Calculations with MEAM in LAMMPS show at which biaxial strain in the (100) plane the density of Fe3Co2 (Fmmm) comes to 8.278 g/cm³, within 0.010 g/cm³. We can compute results at -2, -1, 0, +1 and +2 %, and at no other setting.

First, a run at -2 %. It gives 8.357 g/cm³. The current result is too high. Because stretching a crystal usually lowers its density, the search turned to 0 %, which gave 8.273 g/cm³.

This is within the tolerance, and the search ends. Interpolation between the runs puts an exact value of 8.278 g/cm³ near -0.12 %.